**Band gap of GeO2 (rutile) versus biaxial strain in the (001) plane: search for a target value**

The band gap of GeO2 (rutile) should reach 1.690 eV, within 0.010 eV. The biaxial strain in the (001) plane needed for this is found by PBE calculations in FLEUR. The underlying structures come from a prior relaxation with PBEsol. The available settings are limited to -1.6, -0.8, 0, +0.8 and +1.6 %.

A first run at 0 % gives 1.614 eV. Since the value is too low and one point gives no direction, +0.8 % is tried next, giving 1.548 eV. A straight line through the last two runs reaches the target at about −0.92 %. The nearest available setting, −0.8 %, gives 1.692 eV. The result meets the target of 1.690 eV within tolerance, so the search stops here, after three runs.